Out of 10 crystals of three elements, I wanted one whose maximum zone-centre phonon frequency without LO shift came to 1581.6 cm⁻¹ within 20.0 cm⁻¹. I ran PET-OMAD-S+D3(BJ) calculations in UPET, one candidate after another. Here is the mean atomic mass for each candidate, which was known beforehand.

| candidate | structure | mean atomic mass (u) |
|---|---|---|
| Sc5In3N8 | P3m1 | 42.58 |
| Al4SeS3 | P3m1 | 35.38 |
| Al2PN | P3m1 | 24.74 |
| LaYO3 | P3m1 | 55.16 |
| Zn2PCl | P3m1 | 49.30 |
| Ga3AlN4 | R3m | 36.52 |
| ScB5N6 | P-62m | 15.25 |
| Cd2TeSe | P-4m2 | 107.85 |
| SiSnC2 | P6_3mc | 42.70 |
| MgCd5S6 | P3m1 | 64.89 |

For crystals of three elements, a higher mean atomic mass had mostly gone with a lower maximum zone-centre phonon frequency without LO shift in earlier results. I chose candidates with that in mind.

The search began with Al2PN, for which I got 728.6 cm⁻¹.

The result fell short, so the next pick was ScB5N6, which has a lower mean atomic mass (15.25 u). That gave 1584.7 cm⁻¹.

That matched the target of 1581.6 cm⁻¹ within the tolerance, which made this crystal the answer.